We wish to know the biaxial strain in the (001) plane at which the band gap of KNbO3 (cubic perovskite) comes to 1.36 eV, give or take 0.01 eV. Calculations with PBEsol, carried out in SIESTA, will settle the question. We are restricted to the settings 0, +0.75, +1.5 and +2.25 %, since runs are possible at these and at no others.

The first run, at 0 %, gives 1.39 eV. The opening run, at an extreme setting, gave too high a value. That leaves settings on a single side. Next is +1.5 %, with a result of 1.32 eV.

The straight line through the last pair of points crosses the target at about +0.64 %, so the next run is at +0.75 %, the nearest setting. It yields 1.35 eV. We are within the tolerance, so the search is complete.